Tuning the lattice parameter a of TiSnPb2O6 (P4mm) by pressure

Here the pressure is varied until the calculated lattice parameter a of TiSnPb2O6 (P4mm) lies within 0.0040 Å of 3.9669 Å. All runs use PBEsol in VASP. The available settings are 0, 3, 6 and 12 GPa, and runs at any other setting are not possible.

Starting at 0 GPa, the workflow obtains 3.9925 Å. The value obtained so far is too high. Because pressure usually shortens the lattice parameters, the search moves to 3 GPa, which gives 3.9757 Å. The last step moved the value in the right direction but not far enough, so the next run goes further, to 6 GPa, and gives 3.9573 Å. The search ends without a setting that satisfies the tolerance. Its best result comes from 3 GPa, at 3.9757 Å. Since the target of 3.9669 Å falls between the values for the adjacent settings 3 GPa and 6 GPa, a linear estimate between them puts the matching setting near 4.4 GPa.

All of these runs are collected in the following table, in the sequence in which they were carried out.

| pressure (GPa) | a (Å) |
|---|---|
| 0 | 3.9925 |
| 3 | 3.9757 |
| 6 | 3.9573 |